Our target is a density of 6.2 g/cm³, within 0.1 g/cm³, among 13 crystals that contain titanium. The density is calculated one crystal at a time with rigid-ion Morse in LAMMPS. We start from the known mean atomic mass of each candidate:

```json
[
  {"candidate": "BaTiO3", "structure": "cubic perovskite", "mean atomic mass (u)": 47},
  {"candidate": "Ti2SiGeO8", "structure": "Imm2", "mean atomic mass (u)": 27},
  {"candidate": "Ba3Ti2SnO9", "structure": "Cmmm", "mean atomic mass (u)": 51},
  {"candidate": "MgTiAl2O6", "structure": "P4/mmm", "mean atomic mass (u)": 22},
  {"candidate": "SrCaZrTiO6", "structure": "Pmm2", "mean atomic mass (u)": 36},
  {"candidate": "BaSrTiSnO6", "structure": "P4/mmm", "mean atomic mass (u)": 49},
  {"candidate": "TiSiSn2O8", "structure": "Immm", "mean atomic mass (u)": 37},
  {"candidate": "BaSc2TiO6", "structure": "R32", "mean atomic mass (u)": 37},
  {"candidate": "SrCaTi2O6", "structure": "Cmcm", "mean atomic mass (u)": 32},
  {"candidate": "TiSi3O8", "structure": "Pmmm", "mean atomic mass (u)": 22},
  {"candidate": "TiSi3O8", "structure": "P3", "mean atomic mass (u)": 22},
  {"candidate": "TiSiO4", "structure": "I-4m2", "mean atomic mass (u)": 23},
  {"candidate": "ZrTiO4", "structure": "I4_1md", "mean atomic mass (u)": 34}
]
```

For crystals that contain titanium, earlier results suggest a simple rule: a higher mean atomic mass mostly means a higher density. We follow it here.

1. Our first calculation, for TiSi3O8 (Pmmm), gives 4.1 g/cm³.
2. That is too low, so next we take a crystal with a higher mean atomic mass: TiSiSn2O8, whose mean atomic mass is 37 u. It gives 5.7 g/cm³.
3. Too low, so we move to a higher mean atomic mass and try BaTiO3 (47 u), which gives 6.0 g/cm³.
4. Below the target, so we choose BaSrTiSnO6, whose mean atomic mass of 49 u is higher, and obtain 6.2 g/cm³.

Close enough to 6.2 g/cm³. This crystal is the one we were after.